The aim was to identify the share of P replaced by As at which CdGeP2 (R3m) has a volume per atom of 25.48 Å³, within 0.08 Å³. To this end, PET-OMAD-S calculations were carried out with UPET 0.3.1. No runs are possible at settings other than 0, 37.5, 50, 87.5 and 100 %.

A value of 25.74 Å³ resulted from the initial run at 100 %.

The first run sat at the edge of the available settings and exceeded the target. The search therefore moved inward to 50 %, where the result was 24.16 Å³.

The target is reached at about 92 % according to a straight line through the last two results. At 87.5 %, the closest available setting, 25.33 Å³ was found.

Although the target of 25.48 Å³ is bracketed by the results for the neighbouring settings 87.5 % and 100 %, both deviate from it by more than the tolerance. The best agreement is found for 87.5 %, with 25.33 Å³. By linear interpolation, the target would be reached at roughly 92 %.